Matching a target density of states near the Fermi level within films that contain iridium

The search covers 10 films that contain iridium. The goal is a density of states near the Fermi level of 0.70 states/eV per atom within 0.04 states/eV per atom, calculated for each candidate in turn with PBE in Quantum ESPRESSO.

We start from known values. The next table gives the mean nearest-neighbour distance of each candidate from earlier work.

<table>
<tr><th>candidate</th><th>crystal structure</th><th>film</th><th>mean nearest-neighbour distance (Å)</th></tr>
<tr><td>Ir3Te4S2(100)</td><td>–</td><td>10 Å, S at the surface</td><td>2.521</td></tr>
<tr><td>PtIrO4(100)</td><td>Cmmm</td><td>12.9 Å</td><td>1.989</td></tr>
<tr><td>ZrIr3(111)</td><td>Cu3Au type</td><td>9.2 Å</td><td>2.748</td></tr>
<tr><td>IrSi(100)</td><td>Pnma</td><td>5.6 Å</td><td>2.357</td></tr>
<tr><td>TiIrO4(010)</td><td>Cmmm</td><td>9.8 Å</td><td>1.944</td></tr>
<tr><td>TaIrSi2(100)</td><td>Pmn2_1</td><td>8.3 Å</td><td>2.460</td></tr>
<tr><td>NiRhIr(0001)</td><td>–</td><td>13 Å, Rh at the surface</td><td>2.574</td></tr>
<tr><td>Pt3Ir(110)</td><td>P4/mmm</td><td>7.9 Å</td><td>2.701</td></tr>
<tr><td>Cu2Ir(0001)</td><td>–</td><td>13 Å, Ir at the surface</td><td>2.572</td></tr>
<tr><td>Zr2Ir3Ru3(111)</td><td>–</td><td>9 Å, Ru at the surface</td><td>2.732</td></tr>
</table>

For films that contain iridium, previous calculations show that mean nearest-neighbour distance and density of states near the Fermi level mostly rise together. A larger mean nearest-neighbour distance thus points to a higher density of states near the Fermi level, and we choose accordingly. You start with Cu2Ir(0001), which gives 0.76 states/eV per atom. Since the value exceeds the target, Ir3Te4S2(100) comes next, with a smaller mean nearest-neighbour distance of 2.521 Å. It gives 0.68 states/eV per atom. That matches the target of 0.70 states/eV per atom, and the search ends after two runs.